**A target maximum zone-centre phonon frequency without LO shift among crystals that contain silicon**

The candidates are 9 crystals that contain silicon. The goal is a maximum zone-centre phonon frequency without LO shift of 173.06 cm⁻¹, within 20.00 cm⁻¹. Each candidate is calculated separately with LDA in the unnamed plane-wave code.

Each candidate has a bulk modulus from earlier calculations. These values are collected in the following table.

| candidate | bulk modulus (GPa) |
|---|---|
| MoSiC2 (P6_3mc) | 232.23 |
| Si3C (P-4m2) | 133.45 |
| TiTaSi2 (Cmmm) | 170.12 |
| HfSiGe2O8 (Cmm2) | 256.60 |
| Si2Sn3C (I-4m2) | 79.17 |
| TiCoNiSi6 (I4mm) | 163.78 |
| NbAlSiGeO8 (I-4m2) | 238.23 |
| SiSn3C4 (P-43m) | 162.83 |
| SiGe2SnPb8 (I4/mmm) | 48.92 |

Among crystals that contain silicon, a higher bulk modulus mostly goes with a higher maximum zone-centre phonon frequency without LO shift. The search uses this to choose the next candidate. Candidate one is SiSn3C4. It yields 706.09 cm⁻¹. The value is too high. SiGe2SnPb8 is calculated next, because its bulk modulus of 48.92 GPa is lower. The result is 174.80 cm⁻¹. This crystal meets the tolerance. The search among candidates is complete.